The aim is to find the thickness of a film with (010) faces that brings the surface energy of HfTa3 (Cmmm) to 2.232 J/m² within 0.005 J/m², using PBEsol calculations performed in Quantum ESPRESSO. The available runs are restricted to the settings 4.7, 7.1, 9.5 and 11.8 Å.

At 7.1 Å, the first run yields 2.293 J/m². The value is too high, but one run alone does not indicate the direction of change, so a second run follows at 4.7 Å, giving 2.333 J/m². The direction of the last step was wrong. A run at 11.8 Å, on the other side, gives 2.233 J/m². The value is within the tolerance of the target, so the search stops here, after three runs in total.